Our task concerns GaIn5Sb6 (C2/m). We look for the pressure at which its mean nearest-neighbour distance is 2.9445 Å, within 0.0020 Å. The calculations use r2SCAN and run in VASP 6.6.1. Only the following settings can be chosen for a run: 0, 0.5, 1 and 2 GPa.

At 0.5 GPa, the first calculation yields 2.9537 Å. The current value is too high. Here the physics helps, since pressure usually brings the atoms closer together. The next setting is therefore 1 GPa. It gives 2.9458 Å. The result is close enough to the target of 2.9445 Å. We can stop the search now.